Which of 13 crystals of space group F-43m has a maximum zone-centre phonon frequency without LO shift of 242 cm⁻¹, within 30 cm⁻¹, is determined with MACE-MPA-0 in MACE, the maximum zone-centre phonon frequency without LO shift being calculated for one candidate at a time.

The mean nearest-neighbour distance of each candidate is known from earlier calculations and is listed below.

```
candidate    mean nearest-neighbour distance (Å)
YZnAlPd                                    2.882
NaHfTiBiO6                                 2.137
MnCoPtGe                                   2.614
NaLiTi4O8                                  2.028
Ta4AlTe4Se4                                2.578
Fe2PtPb                                    2.768
AlCu2Ag                                    2.638
BaMgZrTiO6                                 2.160
TiNi4PbO8                                  1.978
TaCo4W                                     2.487
TiCo4Mo                                    2.486
BaCaLaAsO6                                 2.135
MnCoCuPb                                   2.700
```

Among crystals of space group F-43m, a lower maximum zone-centre phonon frequency without LO shift is mostly seen where the mean nearest-neighbour distance is larger, according to earlier results. This guides the selection.

The search starts with NaHfTiBiO6, giving 855 cm⁻¹.

Too high a value is obtained, so the search moves to a larger mean nearest-neighbour distance. For YZnAlPd, with 2.882 Å, the result is 209 cm⁻¹.

Linear estimation from the last two results gives a mean nearest-neighbour distance of about 2.844 Å. The nearest remaining candidate, Fe2PtPb (2.768 Å), is calculated and gives 150 cm⁻¹.

Contrary to the rule of thumb, Fe2PtPb gives a value further from the target, which shows that the mean nearest-neighbour distance is not the only factor. The search goes on. As the value is too low, AlCu2Ag is calculated next, its mean nearest-neighbour distance being smaller at 2.638 Å. The result is 247 cm⁻¹.

The target is met by this crystal, so no further candidates are examined.